GePb2C (R3m): finding the strain along [0001] under uniaxial stress that gives a chosen uniaxial stress

Which strain along [0001] under uniaxial stress brings the uniaxial stress of GePb2C (R3m) to -1.452 GPa, within 0.100 GPa? Calculations with r2SCAN, carried out in VASP 6.6.1, settle this. Only the settings -1.5, -0.75, +0.75 and +1.5 % can be computed.

Starting at +0.75 %, we obtain 0.680 GPa.

At this stage the value is too high. Because more stretching needs more tensile stress, the search moves to -1.5 %. The result is -1.451 GPa.

The target is reached at -1.5 %, where the value is -1.451 GPa. This took two runs.